# The band gap of crystals of space group P-4m2 and how to select by it

The task is to pick from 10 crystals of space group P-4m2 the one whose band gap comes within 0.10 eV of 4.25 eV. Calculations with rev-vdW-DF2 in CP2K 2026.2 are run for one candidate at a time. From earlier calculations we have the volume per atom for each candidate. These values are shown below.

```
candidate	volume per atom (Å³)
ZrHfO4	11.10
ZnCdTe2	32.71
Li2ZnCdAs2	19.52
GaAlN2	11.19
HgCdTe2	36.53
MgZnSe2	25.32
AlInP2	23.31
ZnCdSe2	26.45
In2AsP	27.93
Hg2TeSe	33.82
```

For crystals of space group P-4m2, earlier results indicate that volume per atom and band gap mostly run against each other. A larger volume per atom tends to mean a smaller value of band gap, and we let this steer the search.

1. We start with HgCdTe2, for which the calculation gives 0.00 eV.
2. This is too low, so we turn to a crystal with a smaller volume per atom: ZrHfO4, whose volume per atom is 11.10 Å³. It gives 4.25 eV.

With this result the search ends, since the crystal matches the target of 4.25 eV.